**Choosing the biaxial strain in the (001) plane at which CaCO3 (Pnma) attains a required band gap**

This section looks for the biaxial strain in the (001) plane at which the band gap of CaCO3 (Pnma) comes to 4.63 eV (to within 0.01 eV). The calculations use LDA in CP2K. All structures had first been relaxed with r2SCAN, and the calculations were then done on them. The choice of settings is limited to -1.6, -0.8, 0, +0.8 and +1.6 %, and no further values can be calculated.

The first run, at 0 %, gives 4.67 eV. The result exceeds the target, but it does not tell us which way to go. A second run at -0.8 % gives 4.63 eV. Since this is close enough to 4.63 eV, the search ends at this point.